Calculations with PySCF at the WC level are used to find the biaxial strain in its plane at which CuTe2Cl (single layer) has a band gap of 1.04 eV ± 0.01 eV. Crystal structures were relaxed with PBEsol before these calculations. No runs are provided outside the set 0, +1.2, +2.4 and +3.6 %.

A first calculation at +1.2 % gives 0.94 eV. The result is too low. A second point at +2.4 % is needed to establish the direction. It gives 1.00 eV.

The last two runs, joined by a straight line, give an estimate of +3.2 %. At +3.6 %, the nearest setting available, the result is 1.06 eV. The search ends without a match. The target 1.04 eV lies between the results for the adjacent settings +2.4 % and +3.6 %, and both are outside the tolerance. +3.6 % comes closest (1.06 eV). A straight line between the two results gives about +3.2 %.